Dependence of the pressure of Rh (diamond) on volume per atom

At which volume per atom does Rh (diamond) reach a pressure of 0 GPa, within 1 GPa? This is determined by calculations with revPBE in the unnamed plane-wave code. The permitted settings are 19.649, 20.503, 21.357, 23.066 and 23.92 Å³. No other values can be requested.

A first calculation at 19.649 Å³ gives 12 GPa. The current value is too high. Since a smaller volume means a higher pressure, the next setting is 20.503 Å³, which gives 5 GPa. A linear estimate based on the last two runs gives 21.11 Å³. The closest available setting is 21.357 Å³. It yields 0 GPa. This value meets the target within the tolerance, and the search is finished after three runs.